The question addressed here is at which biaxial strain in the (001) plane the density of NbCoRhRu (Pmmm) comes to 10.863 g/cm³ within 0.020 g/cm³. Calculations with PBEsol in Quantum ESPRESSO provide the answer. Calculations are available only at the settings 0, +1.5, +3 and +4.5 %.

A first calculation at 0 % yields 11.037 g/cm³. The value obtained so far is too high. Since stretching a crystal usually lowers its density, the next run uses +3 %, which gives 10.703 g/cm³.

A linear estimate from the last two results places the target near +1.6 %. The closest setting available, +1.5 %, yields 10.869 g/cm³. This satisfies the tolerance, which concludes the search.